**Target density among crystals of two elements**

Among 11 crystals of two elements, the workflow seeks one with a density within 0.4 g/cm³ of 4.0 g/cm³, calculating the density with HSE06 in the unnamed plane-wave code for one candidate at a time.

The following table gives the mean atomic mass of every candidate, known in advance.

| candidate | structure | mean atomic mass (u) |
|---|---|---|
| In2S3 | R-3c | 65.16 |
| Y4O | Pm-3m | 74.32 |
| NbAu2 | P6/mmm | 162.28 |
| CdS | rock salt | 72.23 |
| CoMo | CsCl type | 77.44 |
| Nb2Ru | I4/mmm | 95.63 |
| RuGe | Pnma | 86.85 |
| VPt | Pmma | 123.01 |
| Cu2O | Pn-3m | 47.70 |
| Al5Ag | P4/mmm | 40.46 |
| Cu2Mo | P6/mmm | 74.35 |

Within crystals of two elements, candidates with a higher mean atomic mass have mostly shown a higher density in earlier results, which directs the selection. Starting with VPt, the result is 14.8 g/cm³. Too high. A candidate with a lower mean atomic mass is next, Al5Ag (40.46 u), which gives 4.1 g/cm³. This crystal is the match, found after two runs.